This page tracks a search among 13 crystals that contain selenium. The goal is a band gap of 1.132 eV, give or take 0.100 eV. Candidates are calculated one by one with r2SCAN+D3(BJ) in VASP. Before these calculations, all structures had been relaxed with PBEsol.

For all candidates, the mean atomic mass is known in advance:

```
candidate          mean atomic mass (u)
Cd3HgSe4 (Pm)                    106.71
Mg3HgSe4 (Pm)                     73.67
ZnHgSe2 (R3m)                    105.98
Zn5SeS4 (I-4m2)                   53.41
SbAsTe2Se (Imm2)                 106.17
Cd6TeSe5 (R3)                     99.74
MgZnSe2 (Cm)                      61.91
Hg5SeS4 (I-4m2)                  121.02
Ge2Se3S (C2)                      69.04
Zn5SeS4 (Cm)                      53.41
MgCd2SeS2 (I-4m2)                 65.37
InAu3Se2 (Pmma)                  143.95
ZnCd5Se4S2 (P3m1)                 83.95
```

The choice is guided by earlier results for crystals that contain selenium. They show that a higher mean atomic mass mostly comes with a smaller band gap.

We start with InAu3Se2. The result is 0.000 eV. This is too low. So we pick a crystal with a lower mean atomic mass: Cd3HgSe4, at 106.71 u. It gives 0.617 eV. The last two results suggest, by a straight line, a mean atomic mass of about 75.63 u. Among those left, Mg3HgSe4 is nearest with 73.67 u. It yields 1.681 eV. Drawing a straight line through the last two results gives a mean atomic mass of about 90.72 u. We pick ZnCd5Se4S2, whose mean atomic mass of 83.95 u is closest. It gives 1.177 eV. This is the crystal the search was after. It took four runs to find it.